On the biaxial strain in the (001) plane required for a given mean nearest-neighbour distance of Zr3TiO8 (I-42m)

The task is to find the biaxial strain in the (001) plane at which the mean nearest-neighbour distance of Zr3TiO8 (I-42m) reaches 2.0016 Å, within 0.0010 Å. This is answered by calculations with rigid-ion Morse in LAMMPS 22 Jul 2025. Runs are possible at -0.8, 0, +0.8 and +1.6 %, and at no intermediate or other setting.

The first run, at 0 %, gives 1.9871 Å.
With the value too low, the choice of the next setting follows from physics: stretching a crystal usually moves its atoms apart. The run at +0.8 % gives 1.9941 Å.
Drawing a straight line through the last two points puts the target near +1.66 %. The next run is therefore made at +1.6 %, the nearest available setting, and gives 2.0009 Å.
This lies within the tolerance of the target value, and no further runs are needed.

The runs described above are listed in the table below, in the order in which they were carried out.

```
strain (%)  mean nearest-neighbour distance (Å)
0                                        1.9871
0.8                                      1.9941
1.6                                      2.0009
```